Using PET-OMAD-S in UPET 0.3.1, we search for the biaxial strain in the (001) plane at which the mean nearest-neighbour distance of LaIr2 (cubic Laves) equals 2.8222 Å within 0.0060 Å. Calculations can be run at -4.5, -3, -1.5 and 0 % and at no other settings.

We start at 0 % and obtain 2.8638 Å. It is known that stretching a crystal usually moves its atoms apart. With the value too high, the next setting is -1.5 %, and it gives 2.8243 Å. The result meets the target of 2.8222 Å within tolerance, and the search is complete.